We want to find the strain along [001] under uniaxial stress that brings the mean nearest-neighbour distance of AgPt3 (Cu3Au type) to 2.7411 Å, with a tolerance of 0.0020 Å, using EAM calculations in LAMMPS. Runs are available only at -4.5, -3, -1.5 and 0 %, and no intermediate settings may be used.

We begin at 0 % and obtain 2.7720 Å. At this stage the value is too high. It is known that stretching a crystal usually moves its atoms apart, and so the setting -3 % should bring the value closer to the target. The run gives 2.7497 Å. From a linear estimate through the last two runs, the target should lie near -4.2 %. The closest setting on offer is -4.5 %, which gives 2.7402 Å. The result lies within the tolerance, and the search for 2.7411 Å is complete after three runs.